Using LDA in Quantum ESPRESSO, we calculate the substitution energy of 11 point defects in crystals that contain aluminium one by one until a value of 1.8 eV, within 0.2 eV, is found. For each candidate, the change in volume per atom from earlier calculations is given below.

| candidate | crystal structure | defect | change in volume (%) |
|---|---|---|---|
| ScAlN2 | R-3m | Hf-doped, +2% biaxial strain in the (0001) plane, cell of 32 atoms | 0.3 |
| AlRu | CsCl type | Au-doped, cell of 32 atoms | 1.1 |
| TiAl2 | I4_1/amd | Zn-doped, cell of 24 atoms | −0.5 |
| NbAlO4 | Cmmm | N-doped, cell of 24 atoms | 0.6 |
| Sc2Al2InN5 | R3m | Zn-doped, cell of 40 atoms | 0.7 |
| Al2O3 | C2/m | Zr-doped, cell of 30 atoms | 2.9 |
| Al4Ga2As5P | P3m1 | Ge-doped, cell of 36 atoms | 0.1 |
| Al2SbAs | R3m | Cd-doped, cell of 28 atoms | 0.7 |
| AlGaIn2As4 | R3m | Hg-doped, cell of 32 atoms | 0.9 |
| AlN | wurtzite | As-doped, cell of 36 atoms | 4.8 |
| ScAlInN3 | P3m1 | O-doped, cell of 24 atoms | 0.0 |

Earlier results for point defects in crystals that contain aluminium show that those with a larger change in volume per atom mostly have a higher substitution energy. This guides the choice of candidates.

For O-doped ScAlInN3, the first candidate, the substitution energy comes out as −2.0 eV.

Being below the target, the result calls for a larger change in volume per atom. The next candidate, Zr-doped Al2O3 at 2.9 %, gives 2.5 eV.

The value is too high. We therefore turn to Au-doped AlRu, whose change in volume per atom is smaller at 1.1 %, and obtain 2.6 eV.

Contrary to the rule of thumb, Au-doped AlRu moved the result away from the target. The change in volume per atom thus does not determine the outcome alone, and the search goes on. Since the result exceeds the target, the next candidate has a smaller change in volume per atom. This is N-doped NbAlO4 (0.6 %), which gives 5.0 eV.

The value for N-doped NbAlO4 lies further from the target than expected from the change in volume per atom. This shows that the change in volume per atom is not all that counts. The search proceeds. Being above the target, the result calls for a smaller change in volume per atom. The next candidate, Ge-doped Al4Ga2As5P at 0.1 %, gives 1.8 eV.

This matches the target of 1.8 eV, so the search ends with this crystal.